# Setting thickness of a film with (001) faces to obtain a target mean nearest-neighbour distance for NiPd (C2/m)

The aim was to find the thickness of a film with (001) faces at which the mean nearest-neighbour distance of NiPd (C2/m) reached 2.4936 Å, within 0.0030 Å. Calculations with PBEsol in VASP 6.6.1 were used to answer this. The set of settings at which runs could be made was restricted to 4.3, 8.6, 13 and 17.3 Å.

A first calculation was made at 4.3 Å. The result was 2.4458 Å. A value that was too low came from the first run, which had used the setting at the end of the range. The search therefore continued with 8.6 Å on the only side left, and this run gave 2.4941 Å. This value was accepted as within the tolerance, which ended the search.